### Finding the pressure at which Fe2PBr (R-3m) reaches a target lattice parameter a

At which pressure does the lattice parameter a of Fe2PBr (R-3m) reach 3.385 Å, within 0.003 Å? We answer this with revTPSS calculations in VASP 6.6.1. The available runs cover 0, 3, 6 and 9 GPa, and no other settings.

Starting at 0 GPa, we obtain 3.430 Å. We move to 3 GPa, since the value so far is too high and pressure usually shortens the lattice parameters. This run gives 3.406 Å. A straight line through the last two runs reaches the target at about 5.6 GPa. The nearest available setting is 6 GPa, which gives 3.385 Å. That is close enough to the target of 3.385 Å, and we stop after three runs.